**Search across films with (11-20) faces for a given ionisation energy**

Among 10 films with (11-20) faces, we look for one whose ionisation energy lies within 0.1 eV of 4.9 eV. The calculations use CP2K at the PBE level, one candidate at a time. The geometries used here were obtained from an earlier relaxation with LDA.

Earlier calculations give the following values of band gap for the candidates.

| candidate | crystal structure | film | band gap (eV) |
|---|---|---|---|
| Al2CO(11-20) | P-6m2 | 6.9 Å | 2.704 |
| GaInAsN(11-20) | R3m | 5.6 Å | 0.317 |
| NaCNO(11-20) | R3m | 5.2 Å | 4.474 |
| Cd3Te2Se(11-20) | P3m1 | 4.5 Å | 2.208 |
| LiNbO3(11-20) | R3c | 7.6 Å | 2.697 |
| GaAlP2(11-20) | P3m1 | 9.6 Å | 1.696 |
| Ga3SbAsP(11-20) | P3m1 | 4.0 Å | 1.530 |
| Ga2In2As3P(11-20) | R3m | 10.2 Å | 0.806 |
| NaNbO3(11-20) | R3c | 5.4 Å | 3.415 |
| Hg2AsI(11-20) | R3m | 8.9 Å | 1.332 |

In earlier results for films with (11-20) faces, crystals whose band gap is larger mostly have an ionisation energy that is higher as well. This trend steers the search.

The calculation for GaAlP2(11-20), the first candidate, yields an ionisation energy of 5.7 eV. Since the value is too high, GaInAsN(11-20) is tried next because of its smaller band gap of 0.317 eV. Its result is 4.9 eV. This is the crystal the search was looking for, so it ends here.